### Finding the pressure that gives FeC5O5 (C2/c) the wanted lattice parameter b

Here's the question: at which pressure does the lattice parameter b of FeC5O5 (C2/c) reach 6.42 Å, to within 0.02 Å? We answer it with PET-OMAD-S+D3(BJ) calculations in UPET 0.3.1. The runs available to us cover 0, 1.5, 3 and 4.5 GPa, and nothing in between.

At 0 GPa, the first calculation comes out at 6.63 Å.

We are too high at this point. The physics helps here: pressure usually shortens the lattice parameters. So we move to 1.5 GPa, and that gives 6.42 Å. This one meets the target, since 1.5 GPa gives 6.42 Å, and we needed two runs to get there.